The goal is the biaxial strain in the (001) plane at which TaBiTe4 (Pmn2_1) has a mean nearest-neighbour distance of 2.8389 Å, to within 0.0003 Å. Runs use CHGNet 0.3.0+D3(BJ) in the chgnet package. Only the settings -1.6, -0.8, 0, +0.8 and +1.6 % are available for runs.

A first run at 0 % yields 2.8381 Å. Too low, but one run alone gives no direction. A second run at +1.6 % gives 2.8316 Å.

Wrong direction. A run at −0.8 %, on the opposite side, yields 2.8389 Å. That is close enough to the target of 2.8389 Å, and no further runs are needed.